Finding the pressure that gives HgSe (zinc blende) a chosen Poisson's ratio

The target is a Poisson's ratio of 0.4159 for HgSe (zinc blende), within 0.0050, and the variable to adjust is the pressure. Each run was a calculation with PBEsol in VASP 6.6.1. The calculations were limited to the settings 0, 2, 4, 6 and 8 GPa. Any answer therefore refers to one of these values rather than to a point in between.

The search began with a run at 0 GPa, giving 0.3716. The first run used the setting at one end of the available range, and the value it gave was too low. This meant that only the settings on one side of it were left to try, so the next run used 2 GPa, which gave 0.4015. Since the last step did not go far enough, the next run was at 6 GPa, further on. The result is 0.4444. A straight line through the last two runs reaches the target at about 3.3 GPa. The nearest available setting is 4 GPa, which gives 0.4248. None of the available settings met the tolerance. The target, 0.4159, lies between the results for 2 GPa and 4 GPa, two neighbouring settings, and 4 GPa comes closest with 0.4248. Drawing a straight line between the two results gives an estimate of about 3.2 GPa for the target.

All the calculations mentioned so far are collected in the table below, in chronological order.

| pressure (GPa) | Poisson's ratio |
|---|---|
| 0 | 0.3716 |
| 2 | 0.4015 |
| 6 | 0.4444 |
| 4 | 0.4248 |